Calculations with PBEsol in Quantum ESPRESSO locate the thickness of a film with (010) faces at which the surface energy of Si3Ge3SnC (Cm) comes to 1.167 J/m², accepting a deviation of 0.004 J/m². We compute this quantity only at 3.8, 5.8, 7.7 and 9.6 Å.

The search begins at 3.8 Å, which yields 0.893 J/m². Because the first run sits at an extreme setting and its value falls short of the target, every remaining candidate lies on one side. The next run uses 7.7 Å and yields 1.157 J/m². Since the step points in the right direction but is too small, the next run is at 9.6 Å. It yields 1.167 J/m². This result lies within the tolerance, and the search ends.